Searching among crystals that contain selenium for a chosen formation energy

Here 12 crystals that contain selenium are screened for a formation energy of −1.083 eV/atom, within 0.040 eV/atom. The formation energy of each candidate is computed separately with PBEsol in CP2K.

The table below gives the known mean atomic mass for every candidate.

```
candidate          mean atomic mass (u)
Sn6Te3Se2S (C2/m)                107.09
Ca5Se4O (I4/mmm)                  53.23
Sn5PbSe6 (C2/m)                  106.21
PdPt7Se8 (Pm)                    131.48
LuCoTeSe (P3m1)                  110.12
KHgSe (C2/m)                     106.22
LiBiSe3 (R-3c)                    90.57
Pb5TeSe4 (I-4m2)                 147.95
Pb5TeSe4 (C2/m)                  147.95
Zr3HfSe8 (Amm2)                   90.33
Pt2Se3S (Cm)                     109.86
Hg4TeSe2S (P3m1)                 140.00
```

For crystals that contain selenium, earlier results link mean atomic mass and formation energy. Those with a higher mean atomic mass mostly have a higher formation energy. This relation guides the choice. The first calculation is for Hg4TeSe2S. It yields a formation energy of −0.157 eV/atom. Since the result is too high, LiBiSe3 is chosen next for its lower mean atomic mass of 90.57 u. It yields −0.237 eV/atom. The result is above the target. The next candidate, Ca5Se4O, has a lower mean atomic mass of 53.23 u and gives −2.054 eV/atom. Since the result is too low, Zr3HfSe8 is chosen next for its higher mean atomic mass of 90.33 u. It yields −1.083 eV/atom. The result meets the target of −1.083 eV/atom within the tolerance. This crystal is the one sought, and the search ends after four runs.